There are 10 bismuth-doped crystals to choose from. We look for one with a substitution energy of 6.7 eV, within 0.3 eV. The substitution energy is calculated with r2SCAN in the unnamed plane-wave code, one candidate at a time.

For each candidate, the distance to the site's neighbours is already known from previous calculations. The table collects them.

| candidate | crystal structure | defect | mean distance to neighbours (Å) |
|---|---|---|---|
| W2Mo3Si3 | Ibam | Bi-doped, cell of 32 atoms | 2.716 |
| Si5Ge7 | C2 | Bi-doped, cell of 36 atoms | 2.697 |
| Sr2As | I4/mmm | Bi-doped, cell of 30 atoms | 3.491 |
| ThRu2Ge2 | I4/mmm | Bi-doped, cell of 25 atoms | 2.674 |
| Pb3O4 | Pbam | Bi-doped, cell of 28 atoms | 2.262 |
| MnAl2O4 | spinel | Bi-doped, cell of 56 atoms | 2.203 |
| SnPb5Te4S2 | Pm | Bi-doped, cell of 24 atoms | 3.107 |
| SiC | R3m | Bi-doped, cell of 40 atoms | 2.160 |
| ZnTe | wurtzite | Bi-doped, cell of 36 atoms | 3.052 |
| CaF2 | fluorite | Bi-doped, cell of 24 atoms | 2.505 |

The choice is guided by earlier results for bismuth-doped crystals. In those, the distance to the site's neighbours and the substitution energy mostly move in opposite directions. A larger distance to the site's neighbours therefore points to a lower substitution energy.

The first candidate is Bi-doped W2Mo3Si3. Its substitution energy comes out as 5.9 eV.

This is too low. So we pick a crystal with a smaller distance to the site's neighbours: Bi-doped ThRu2Ge2, with 2.674 Å. It gives 1.9 eV.

Against the rule of thumb, Bi-doped ThRu2Ge2 moved the result away from the target. So the distance to the site's neighbours does not explain everything. The search continues. We are below the target. Next is Bi-doped MnAl2O4, with a smaller distance to the site's neighbours of 2.203 Å. Its result is 6.6 eV.

This crystal meets the tolerance. The search ends after three runs.